# Finding a crystal of chosen Debye temperature among crystals of space group P6_222

One candidate at a time, the Debye temperature of 10 crystals of space group P6_222 is calculated with PET-OMAD-S in UPET 0.3.1 until one comes to 757.18 K within 20.00 K. For each candidate, the mean nearest-neighbour distance from earlier calculations is as follows.

| candidate | mean nearest-neighbour distance (Å) |
|---|---|
| MoSi2 | 2.551 |
| MoPb2 | 2.944 |
| SrPt2Si | 2.548 |
| CrSi2 | 2.454 |
| WSi2 | 2.563 |
| WPb2 | 2.966 |
| MoSn2 | 2.872 |
| NbGe2 | 2.658 |
| TaSi2 | 2.565 |
| VSi2 | 2.472 |

Earlier results suggest that, within crystals of space group P6_222, the Debye temperature is mostly lower where the mean nearest-neighbour distance is larger. This informs the next choice.

A first calculation, for MoSi2, gives 637.92 K. Too low, so the search moves to a smaller mean nearest-neighbour distance and takes CrSi2, with 2.454 Å. The result is 763.24 K. The search ends with this crystal, which meets the target after two runs.